We search 9 films with (110) faces for one with an electron affinity of 4.501 eV within 0.050 eV, calculating electron affinity with revPBE in GPAW for one candidate at a time. Input structures were relaxed with PBE in a separate step. Previously calculated band gaps for all candidates are as follows.

| candidate | crystal structure | film | band gap (eV) |
|---|---|---|---|
| GaSb(110) | zinc blende | 4.4 Å | 0.990 |
| GaP(110) | zinc blende | 3.9 Å | 1.992 |
| CuInS2(110) | I-42d | 7.9 Å | 0.700 |
| AlCuTe2(110) | I-42d | 6.5 Å | 0.400 |
| SiGeSn2(110) | C2/m | 6.1 Å, H-capped | 1.686 |
| CdSe(110) | zinc blende | 13.2 Å | 1.197 |
| CdTe(110) | zinc blende | 11.7 Å | 1.387 |
| CuBr(110) | zinc blende | 12.1 Å | 1.576 |
| InAgS2(110) | I-42d | 8.4 Å | 1.237 |

For films with (110) faces, a smaller electron affinity is mostly found together with a larger band gap, according to earlier results. Candidates are chosen accordingly.

The search starts with SiGeSn2(110): 3.279 eV.

The value falls short of the target. CuInS2(110), whose band gap is smaller at 0.700 eV, is calculated next. It gives 4.292 eV.

A linear estimate in band gap gives about 0.497 eV. The best match left is AlCuTe2(110) (0.400 eV), with 4.468 eV.

This crystal is therefore identified as the one sought, and no further candidates are examined.